We searched for the biaxial strain in the (001) plane at which BaSr2Ti3O9 (P4/mmm) had an in-plane stress of -6.13 GPa, allowing a deviation of 0.50 GPa. All runs used PET-OMat-S in UPET 0.3.1. We could only run calculations at -1.6, -0.8, +0.8 and +1.6 %, so we limited the search to these settings.

We began with a run at +1.6 %, which gave 4.86 GPa. At this point the value was too high. We knew that more stretching needs more tensile stress, so we chose -0.8 % as the next setting, on the side that this pointed to. It gave -2.78 GPa. The last two runs defined a straight line, which met the target at about -1.85 %. We chose -1.6 % as the nearest setting, and it gave -5.81 GPa. This met the target of -6.13 GPa within the tolerance, so we stopped.